# Finding the pressure at which CdS (wurtzite) reaches a target density

Target: a density of 4.674 g/cm³ ± 0.030 g/cm³ for CdS (wurtzite). Runs with PET-OMat-S in UPET 0.3.1 vary the pressure until the target is met. Runs are possible only at 0, 2, 4 and 6 GPa.

A run at 6 GPa opens the search with 5.021 g/cm³.

With the value too high, the search turns to 2 GPa, because pressure raises the density. The run gives 4.745 g/cm³.

The last step went the right way but not far enough, so the next run goes on to 0 GPa. It gives 4.583 g/cm³.

The search ends without a match. The target of 4.674 g/cm³ lies between the results for 0 GPa and 2 GPa, two neighbouring settings, yet both miss by more than the tolerance. 2 GPa comes closest and gives 4.745 g/cm³. Linear interpolation puts the target at about 1.1 GPa.